To find which of 14 crystals that contain vanadium reaches a formation energy of -1.43 eV/atom within 0.08 eV/atom, calculations with PBEsol in VASP are made candidate by candidate.

For each candidate, earlier calculations give the mean nearest-neighbour distance shown in the table.

```
candidate             mean nearest-neighbour distance (Å)
V2TeSe (P-6m2)                                       2.61
VWO4 (P2_1)                                          1.92
TiTaVN3 (P-6)                                        2.00
VAlFe2 (Heusler)                                     2.44
Li2VO2 (C2/m)                                        1.91
ZrHfV2N4 (P4/mmm)                                    2.16
VMoSiGe3 (Cm)                                        2.61
NaLiV2O6 (C2/c)                                      1.78
Ti4V4Mn4FeCo3 (I4mm)                                 2.47
Sc2V (P-6m2)                                         2.81
Hf4Ta5VSi6 (P3)                                      2.60
NbV3O8 (Cmmm)                                        1.93
VW2Si6 (C2/m)                                        2.56
VCrN2 (Pmm2)                                         2.02
```

Among crystals that contain vanadium, a larger mean nearest-neighbour distance has mostly gone with a higher formation energy in earlier results, and this guides the search.

First comes NbV3O8, with a formation energy of -2.55 eV/atom. The value falls short, so the choice falls on a larger mean nearest-neighbour distance: Ti4V4Mn4FeCo3 (2.47 Å) yields -0.33 eV/atom. On a straight line through the two latest results, the target lies near a mean nearest-neighbour distance of 2.20 Å. Among the remaining candidates, ZrHfV2N4 (2.16 Å) is closest and yields -1.47 eV/atom. The crystal thus meets the target within the tolerance, and the search ended.